The aim of this search is to find which of 10 crystals of four elements has a formation energy of −1.938 eV/atom, within 0.060 eV/atom. The formation energy is calculated with PBE in CP2K for one candidate at a time.

For all candidates the mean atomic mass is available in advance, as shown below.

| candidate | mean atomic mass (u) |
|---|---|
| Na2InBr2Cl (P3m1) | 59 |
| Si2GeSnO8 (Immm) | 31 |
| TaNbCN (P-6) | 75 |
| Zr3TaSi2Ge2 (Fmmm) | 82 |
| Sc2Si3N4O3 (P-42_1m) | 23 |
| AlGaInN3 (P3m1) | 42 |
| MgZn2WO6 (I4/m) | 43 |
| AlNiPtAs (Pmn2_1) | 89 |
| AlGa2SbAs2 (I-4m2) | 73 |
| TiSi2SnO8 (I-4m2) | 29 |

Earlier results for crystals of four elements indicate that a higher mean atomic mass mostly goes together with a higher formation energy. The choice of candidates was based on this. The search begins with Zr3TaSi2Ge2, for which the calculation gives −0.454 eV/atom. This is too high, so a crystal with a lower mean atomic mass is tried next: Si2GeSnO8, whose mean atomic mass is 31 u. It gives −1.888 eV/atom. This value meets the target within the tolerance, so this crystal is the one being looked for.